Finding the share of In replaced by Al that gives In2SbP (Cm) a chosen band gap

We look for the share of In replaced by Al that brings the band gap of In2SbP (Cm) to 0.855 eV within 0.006 eV, using PBE in the unnamed plane-wave code. Only 0, 50, 75 and 100 % are available as settings for the runs.

The search begins at 50 %, which gives 0.419 eV. Since the value is too low and the direction unknown, we add a run at 75 %. It returns 0.840 eV. That moves toward the target but falls short, so the next run is at 100 %, which yields 0.856 eV. With this run the target 0.855 eV is met within the tolerance. The search is complete after three runs. An interpolation between the runs gives about 98.4 % for exactly 0.855 eV.